# Search over pressure for a given lattice parameter a of PbF4 (I4/mmm)

The runs below seek the pressure at which PbF4 (I4/mmm) has a lattice parameter a of 4.33 Å, within 0.01 Å. All of them were carried out with PBE+D3(BJ) in Quantum ESPRESSO. Runs can be carried out at 0, 2, 4 and 8 GPa and at no other settings.

The initial run is made at 4 GPa and gives 4.27 Å. The value so far was too low, and since pressure usually shortens the lattice parameters, the search moved to 0 GPa, which gave 4.33 Å. This is within the tolerance of the target, so the search ended here after two runs.